**Finding the biaxial strain in the (001) plane that gives Cu2AgPt (P2/m) a wanted volume per atom**

For Cu2AgPt (P2/m), we look for the biaxial strain in the (001) plane that brings the volume per atom to 13.471 Å³, within 0.030 Å³. Each setting is calculated with EAM, using LAMMPS. Only the following settings can be run: -1, 0, +1 and +2 %.

Run 1 is at 0 %. It gives 13.646 Å³.

So far the result is too high. From physics we know that stretching a crystal usually gives it more volume. Following that, the next run is at -1 %, which gives 13.464 Å³. That is close enough to the target 13.471 Å³, and the search ends after two runs.